**Locating the strain along [1-100] under uniaxial stress at which Ag (R-3m) attains a given density**

The strain along [1-100] under uniaxial stress at which the density of Ag (R-3m) attains 10.71 g/cm³, within 0.01 g/cm³, was located by means of PBEsol calculations in VASP 6.6.1. Runs are available at -3, -1.5, 0, +1.5 and +3 % and at no other settings.

The search started at 0 %, where the value obtained was 10.76 g/cm³.

It is known that stretching a crystal usually lowers its density. With the current value too high, the search moved to +1.5 %, where the result was 10.71 g/cm³.

With this value inside the tolerance, the search was concluded.